This part records a search among 13 crystals that contain gallium for a minimum direct gap of 0.4 eV, within 0.1 eV. Each candidate was calculated on its own with vdW-DF2 in SIESTA. The structures used here had already been relaxed with PBEsol.

The table below gives the known mean atomic mass of every candidate.

\begin{tabular}{lrr}
\hline
candidate & structure & mean atomic mass (u) \\
\hline
GaInP2 & I-42d & 61.62 \\
Al2GaInP4 & R3m & 45.30 \\
Al2GaBAs4 & P3m1 & 54.27 \\
Al2GaBN4 & P3m1 & 23.82 \\
Ga2O3 & C2/m & 37.49 \\
ScGaN2 & P3m1 & 35.67 \\
GaAlN2 & P3m1 & 31.18 \\
YSc2Ga3N6 & C2 & 39.34 \\
GaInN2 & P3m1 & 53.14 \\
Al2Ga2InP5 & R3m & 46.31 \\
InGaZnO4 & R3m & 44.85 \\
Al2GaBP4 & P3m1 & 32.30 \\
GaP & wurtzite & 50.35 \\
\hline
\end{tabular}

I chose candidates using a trend from earlier results for crystals that contain gallium. Within this group, a higher mean atomic mass is mostly accompanied by a smaller minimum direct gap.

For the first candidate, YSc2Ga3N6, I obtained 1.7 eV.

The value lies above the target, so I went on to GaInN2, whose mean atomic mass is higher (53.14 u). It gave 0.4 eV.

That matches the target of 0.4 eV within the tolerance, which makes this crystal the one sought. The search took two runs.